At what strain along [0001] under uniaxial stress does GeSn (wurtzite) arrive at a volume per atom of 29.99 Å³, give or take 0.05 Å³? The search below answers this with PW91 calculations in GPAW. Because runs can only be performed at -2.4, -1.2, 0, +1.2 and +2.4 %, the question comes down to choosing among these settings.

At -1.2 %, the opening run comes out at 29.52 Å³.

It is known that stretching a crystal usually gives it more volume. Since the value found so far is too low, the search shifts accordingly to 0 %, where the result is 29.76 Å³.

Fitting a straight line to the last two points puts the target near +1.1 %. At +1.2 %, the nearest setting available, the result is 30.00 Å³.

With that, the target of 29.99 Å³ is met within the tolerance, and three runs turned out to be enough.